Finding the thickness of a film with (100) faces that gives ZrSiTe (P4/nmm) a specified mean nearest-neighbour distance

The task is to find the thickness of a film with (100) faces at which the mean nearest-neighbour distance of ZrSiTe (P4/nmm) reaches 2.7445 Å, within 0.0040 Å. This is answered by calculations with PET-OMAD-S in UPET 0.3.1. Only the settings 3.7, 9.3, 14.9 and 20.4 Å are available for the runs.

Starting at 3.7 Å, the calculation gives 2.6528 Å. The first run, at the extreme setting, gave a value that was too low, which leaves only one direction open. The run at 14.9 Å comes next and yields 2.7363 Å. Since the last step went the right way but fell short, the next run is at 20.4 Å. It yields 2.7454 Å. This lies within the tolerance of the target value, and no further runs are needed.